The target is a bulk modulus of 229 GPa for TiB2 (P6/mmm), with a tolerance of 6 GPa. The setting varied is the share of Ti replaced by Al. Each run uses PBEsol in VASP. Runs were possible only at the settings 0, 33.3, 66.7 and 100 %.

The first run, at 0 %, gives 266 GPa. Since the first setting lies at one end of the range, a result that is too high leaves only one side open. The search moves to 66.7 %. This run gives 214 GPa. The last two runs suggest, on a straight line, a setting of about 47 %. The closest available choice is 33.3 %, which gives 242 GPa. Between 33.3 % and 66.7 % there is no further setting to try. The target of 229 GPa falls between their results, yet neither is close enough. Of the two, 33.3 % comes closest with 242 GPa. A straight line through both results crosses the target at roughly 49 %.